## Candidates among single layers for a specified electron affinity

This brief looks among 16 single layers for one with an electron affinity of 0.8 eV, with a tolerance of 0.1 eV. Runs use SCAN in VASP 6.6.1, one candidate at a time. For each candidate, the band gap is already known from earlier calculations:

| candidate | band gap (eV) |
|---|---|
| GeSb2Te4 | 0.738 |
| MoTe2 | 1.254 |
| InI | 2.613 |
| PtSe2 | 1.692 |
| ZrHfS4 | 1.532 |
| ZrHfSe4 | 0.849 |
| Sc2Te2Se | 1.054 |
| CdO | 0.245 |
| PtTe2 | 0.788 |
| GeBi2Te4 | 1.079 |
| PtSnSe4 | 1.157 |
| BN | 5.218 |
| ZnCl2 | 5.327 |
| SnO | 2.456 |
| Bi2Sb2Te4SeS | 0.838 |
| BeAl2S4 | 2.225 |

Among single layers, a larger band gap has mostly gone with a smaller electron affinity in earlier results. This guides which candidate I try next. Starting with CdO, I obtain 4.4 eV. The result is above the target. Next is BN, whose band gap is larger at 5.218 eV. It gives 0.8 eV. That puts it within the tolerance of the target, so this is the crystal sought, found after two runs.